## Searching crystals that contain indium for a given Fermi velocity

Here the goal is a Fermi velocity of 7.521 ×10⁵ m/s, to within 0.300 ×10⁵ m/s, among 13 crystals that contain indium. I did the calculations one by one with LDA in VASP 6.6.1. For each candidate, the mean nearest-neighbour distance is known from earlier calculations and is shown below.

```
candidate	structure	mean nearest-neighbour distance (Å)
InCu3	P-3m1	2.530
InAu2Sn	P-6m2	2.785
GaInAsN	R3m	2.217
InCuPd2	P4/mmm	2.708
LaInCu2	Heusler	2.903
InAg	P4/mmm	2.979
In2AsN	P3m1	2.271
InBSbAs	R3m	2.275
InCoNiCu	F-43m	2.523
InCuTe2	P4/mmm	2.860
InAu3	Cu3Au type	2.916
In2AsP	R-3m	2.738
InIrBi	half-Heusler	2.793
```

I chose the next candidate using a trend from earlier results: for crystals that contain indium, a larger mean nearest-neighbour distance mostly means a higher Fermi velocity. First I calculated InAu2Sn and got 10.643 ×10⁵ m/s. Since the value is too high, the next choice is InCoNiCu, whose mean nearest-neighbour distance is smaller at 2.523 Å. The result is 2.433 ×10⁵ m/s. A linear estimate from the last two results gives a mean nearest-neighbour distance of roughly 2.685 Å, so I went with InCuPd2 (2.708 Å), the closest left, and got 6.666 ×10⁵ m/s. A straight line through the last two results puts the target at a mean nearest-neighbour distance of about 2.745 Å. Of the candidates left, In2AsP comes nearest with 2.738 Å, and it gives 7.361 ×10⁵ m/s. This crystal is the one I was searching for.